For Rb2LaAgCl6 (Fm-3m), the question is which biaxial strain in the (110) plane gives an in-plane stress of -0.21 GPa, within 0.04 GPa. Calculations with PBEsol, run in SIESTA, are used to answer it. Keep in mind that runs exist only for -1.5, -0.75, +0.75 and +1.5 %, so the answer must be one of these settings.

The first run, at +0.75 %, gives 0.12 GPa. Because more stretching needs more tensile stress, a result that is too high tells us which side to search on. The next run uses -1.5 % and gives -0.49 GPa. Drawing a straight line through the last two points gives about -0.47 % for the target. The nearest setting we can use is -0.75 %. It gives -0.21 GPa. The value is within the tolerance, which completes the search after three runs.

The table below lists every run described above, in the order in which it was carried out.

```
strain (%)  in-plane stress (GPa)
0.75                         0.12
-1.5                        -0.49
-0.75                       -0.21
```